The task was to find the share of Pt replaced by Sn at which the lattice parameter b of Pt2Se3S (single layer) reached 6.4559 Å, within 0.0100 Å. This was determined with PET-OMat-S calculations in UPET. The calculations could be set up at 0, 25, 50, 75 and 100 % and at no other settings.

At 100 %, the initial run yielded 6.6262 Å. The search started from an end setting, where the value was found to be too high. This left settings on one side only. 50 % followed and yielded 6.5064 Å. A straight line through the last two runs reached the target at about 29 %. The nearest available setting was 25 %, which gave 6.4591 Å. The result met the target of 6.4559 Å within the tolerance, so no further runs were made.

All runs from the steps above were collected in the table below, earliest first.

| share replaced (%) | b (Å) |
|---|---|
| 100 | 6.6262 |
| 50 | 6.5064 |
| 25 | 6.4591 |